To pin down the pressure at which TaNbO5 (P2_1/m) had a density of 6.312 g/cm³, within 0.020 g/cm³, a series of PET-OMAD-S runs was made in UPET 0.3.1. Only a fixed set of settings was available for the simulations: 0, 4, 8 and 16 GPa.

Starting at 0 GPa, the calculation returned 6.068 g/cm³. The value so far was too low. Since pressure raises the density, the next run used 4 GPa, which gave 6.194 g/cm³. A linear estimate from the last two runs put the target near 7.7 GPa, so the run was made at 8 GPa, the closest setting available. It gave 6.307 g/cm³. The value was within the tolerance of the target, which ended the search after three runs.